## Maximum zone-centre phonon frequency without LO shift of crystals of four elements: locating a target value

Which of the 10 crystals of four elements has a maximum zone-centre phonon frequency without LO shift of 287.97 cm⁻¹, within 9.00 cm⁻¹, is found by calculating candidates in turn with PET-MAD-S 1.6 in UPET.

The candidates, with their known mean atomic mass:

| candidate | structure | mean atomic mass (u) |
|---|---|---|
| TiVCN | P4/mmm | 31.21 |
| GaIn4As3P2 | Imm2 | 81.57 |
| NaPdPtSb | P3m1 | 111.56 |
| BeCd2HgTe4 | Pm | 118.10 |
| AlIn2AsP2 | Cm | 65.58 |
| ZnCdHgS3 | P3m1 | 79.09 |
| Pb6TeSe2S3 | C2/m | 135.41 |
| La2MgInAg4 | P4/mmm | 106.05 |
| MgPb4Te3Se2 | I-4m2 | 139.38 |
| HfTiNi2Sn2 | Pmn2_1 | 96.86 |

Among crystals of four elements, a higher mean atomic mass has mostly gone with a lower maximum zone-centre phonon frequency without LO shift in earlier results. The search uses this as a guide. For TiVCN, the first candidate, the calculated maximum zone-centre phonon frequency without LO shift is 611.33 cm⁻¹. Since the value exceeds the target, we move to a higher mean atomic mass and take NaPdPtSb, whose mean atomic mass is 111.56 u. The result is 223.70 cm⁻¹. From the last two results, a straight line places the target near a mean atomic mass of 98.24 u. Nearest among those left: HfTiNi2Sn2 (96.86 u). Result: 261.36 cm⁻¹. The linear estimate from the last two results is a mean atomic mass of about 86.47 u. The closest remaining candidate is GaIn4As3P2, at 81.57 u, which gives 318.64 cm⁻¹. After four runs, the search stops here. The rule and the results so far place the mean atomic mass of the wanted crystal between 81.57 u and 96.86 u. No untried candidate has a mean atomic mass in that range. The closest value came from HfTiNi2Sn2, with 261.36 cm⁻¹.